Which biaxial strain in the (0001) plane gives Sb2S3 (R-3m) a band gap of 0.16 eV, within 0.01 eV? Runs with PW91 in FLEUR are used to find it. Before these calculations, all structures had been relaxed with PBE+D3(BJ). Runs are available only at -0.75, 0, +0.75 and +1.5 %.

The first setting is 0 %. It gives 0.21 eV. This lies above the target. A single run cannot show the trend, so the next run is at +1.5 %. The result is 0.15 eV. The search finished after two runs. The last result is within the tolerance.